The density of MoSeS (P-6m2) was calculated with VASP 6.6.1 at the LDA level for several values of the strain along [0001] under uniaxial stress, until a value of 6.33 g/cm³ was reached within 0.01 g/cm³. Runs can be performed only at the settings -1, -0.5, 0, +0.5 and +1 %, and no intermediate values are accessible.

The first calculation, performed at 0 %, yielded 6.30 g/cm³. The value obtained so far was too low. Since stretching a crystal usually lowers its density, the search moved to -1 %, which gave 6.36 g/cm³. A linear estimate from the previous two runs suggests -0.50 %. Accordingly, -0.5 % was chosen as the nearest available setting, yielding 6.33 g/cm³. The search was completed after three runs, the setting -0.5 % giving 6.33 g/cm³, which satisfies the target.